### Locating the biaxial strain in the (0001) plane that gives MgZn2Cd3Te6 (P3m1) a chosen band gap

Calculations with PBEsol+D3, run in SIESTA 5.4.2, are used to find the biaxial strain in the (0001) plane at which MgZn2Cd3Te6 (P3m1) has a band gap of 1.015 eV to within 0.001 eV. All structures were relaxed with PBEsol before these calculations. Only the following settings can be calculated: -2, -1, 0, +1 and +2 %.

Starting at −1 % gives 0.974 eV.
The value is too low. With only one run the direction is unknown, so a second run follows at 0 %, giving 0.999 eV.
The straight line through the two most recent runs meets the target at about +0.6 %. At +1 %, the nearest setting, the result is 1.012 eV.
The last step went the right way but not far enough, so the next run is at +2 %. It gives 1.015 eV.
That meets the target of 1.015 eV within the tolerance, and the search stops after four runs.